### Finding the biaxial strain in the (11-20) plane that gives BN (wurtzite) a wanted volume per atom

We want to find the biaxial strain in the (11-20) plane at which BN (wurtzite) attains a volume per atom of 6.069 Å³, to within 0.020 Å³. This is done with a series of calculations using PBEsol in Quantum ESPRESSO 7.5. The settings available for the runs are limited to -1.6, -0.8, 0, +0.8 and +1.6 %.

The first run, at 0 %, gives 5.885 Å³.

The result up to this point is too low. It is known that stretching a crystal usually gives it more volume, so the setting has to be shifted accordingly, and with +0.8 % the calculation gives 5.970 Å³.

If the last two results are joined by a straight line, the target falls at about +1.73 %. The closest setting on offer is +1.6 %, which gives 6.056 Å³.

That is within the tolerance around the target of 6.069 Å³, which brings the search to an end.